### A wanted maximum zone-centre phonon frequency without LO shift and where to find it among crystals of space group Pmm2

We now ask which of 15 crystals of space group Pmm2 has a maximum zone-centre phonon frequency without LO shift of 553.9 cm⁻¹, within 30.0 cm⁻¹, calculating the maximum zone-centre phonon frequency without LO shift for one candidate at a time with SevenNet-0 in SevenNet 0.13.0.

The following table summarises the mean nearest-neighbour distance for all candidates, as obtained in earlier calculations.

| candidate | mean nearest-neighbour distance (Å) |
|---|---|
| ZrHfGe2O6 | 2.05 |
| CoRu11 | 2.57 |
| Ba3Ti2SnO9 | 2.13 |
| KGaSO | 2.20 |
| LaTaSn2O6 | 2.05 |
| TaV3N4 | 2.11 |
| Ba2TiRuO6 | 2.15 |
| AgPtMo2 | 2.69 |
| Hf3NbO8 | 2.05 |
| GaAg6Bi | 2.91 |
| Ca2TaBiO6 | 2.06 |
| K2In2TeSO2 | 2.41 |
| TiPbBi2O6 | 2.08 |
| BaSrZr2O6 | 2.24 |
| YZrHf2 | 3.20 |

For crystals of space group Pmm2, earlier results suggest that the mean nearest-neighbour distance and the maximum zone-centre phonon frequency without LO shift tend to move in opposite directions: a larger mean nearest-neighbour distance mostly comes with a lower maximum zone-centre phonon frequency without LO shift. This helps us choose among the candidates.

The search opens with K2In2TeSO2, whose calculated maximum zone-centre phonon frequency without LO shift is 365.5 cm⁻¹. Since the value is too low, the search turns to a smaller mean nearest-neighbour distance, choosing Ba2TiRuO6 (2.15 Å). It gives 568.5 cm⁻¹. That falls within the tolerance, so the search ends here with this crystal after two runs.